The question considered is which biaxial strain in the (0001) plane brings the in-plane stress of Hf7CN6 (R-3m) to -10.887 GPa, with a tolerance of 1.000 GPa. It is answered by r2SCAN calculations in VASP 6.6.1. Calculations are available only at the following settings: -2, -1, +1 and +2 %.

Starting at -1 %, the value obtained is -5.254 GPa. As more stretching needs more tensile stress, and the value obtained so far was too high, the search continued with -2 %. The result was -10.889 GPa. This value lies within the tolerance of the target, and the search stops after two runs.